A transverse speed of sound of 1.61 km/s, within 0.10 km/s, is the target for a search among 16 crystals of four elements. The calculations use PET-MAD-S 1.6 in UPET, one candidate after another. The table lists the known mean atomic mass of every candidate.

| candidate | mean atomic mass (u) |
|---|---|
| Si3Ge2SnC2 (P3m1) | 46.53 |
| Hf2SiGe3N8 (Pm) | 51.07 |
| AlIn3Sb3As (R3m) | 101.46 |
| In4SbAsP2 (Pmm2) | 89.74 |
| ZrHfCN (Pm) | 73.93 |
| Sc2AlIn3N6 (Fmmm) | 45.45 |
| AlInBiP (R3m) | 95.44 |
| Sr2Au3PdGe4 (C222) | 116.31 |
| Mg4Hg2Te3Se3 (P3m1) | 93.18 |
| Ti4TaC2N3 (R3m) | 43.85 |
| Al2In3Sb4P (R3m) | 91.64 |
| Li3AgB4C4 (P2/m) | 18.33 |
| GaIn3Sb3As (Amm2) | 106.80 |
| ZrHfTi2N4 (I-4m2) | 52.68 |
| RbK3ZnP2 (R3m) | 47.16 |
| KSr2AsCl2 (P-6m2) | 60.03 |

Among crystals of four elements, a higher mean atomic mass has mostly gone with a lower transverse speed of sound in earlier results, and the search uses this as a guide.

The first candidate is Hf2SiGe3N8, with a transverse speed of sound of 2.20 km/s. Since the value lies above the target, ZrHfCN is chosen next for its higher mean atomic mass of 73.93 u. It yields 4.01 km/s. The result for ZrHfCN moved away from the target, against the rule of thumb, so the mean atomic mass is not all that counts. To lower the result, a crystal with a higher mean atomic mass is taken: Sr2Au3PdGe4 (116.31 u). Its result is 1.66 km/s. This is the crystal that was looked for, and the search stops here.